Which of these 11 crystals of space group P4/mmm has a transverse speed of sound of 3.1 km/s, within 0.1 km/s? To find out, I calculate the transverse speed of sound for one candidate at a time with LDA in the unnamed code.

Here are the candidates with their mean atomic masses, which are known in advance:

<table>
<tr><th>candidate</th><th>mean atomic mass (u)</th></tr>
<tr><td>TiInN2</td><td>47.68</td></tr>
<tr><td>SrCaSn2O6</td><td>46.11</td></tr>
<tr><td>TiRuPb2O6</td><td>65.93</td></tr>
<tr><td>GeSnPb2Se4</td><td>115.20</td></tr>
<tr><td>ZnFe2Co4Si</td><td>55.11</td></tr>
<tr><td>Na2TaNbO6</td><td>41.58</td></tr>
<tr><td>ZrTiN2</td><td>41.78</td></tr>
<tr><td>Ca2TiRuO6</td><td>32.51</td></tr>
<tr><td>Mn4Co3Pt</td><td>73.95</td></tr>
<tr><td>CdAg</td><td>110.14</td></tr>
<tr><td>CoNiPt4</td><td>149.66</td></tr>
</table>

Earlier results for crystals of space group P4/mmm show that those with a higher mean atomic mass mostly have a lower transverse speed of sound, so I used that to guide the choice.

I started with Na2TaNbO6, which gave 4.5 km/s. The result lies above the target. The next candidate was Mn4Co3Pt, with a higher mean atomic mass of 73.95 u, and it gave 2.8 km/s. A linear estimate from the last two results points to a mean atomic mass of about 68.24 u. I took TiRuPb2O6, the nearest of those left with 65.93 u, and got 3.1 km/s. That matches the target of 3.1 km/s within the tolerance, so this is the crystal I was looking for. It took three runs to find it.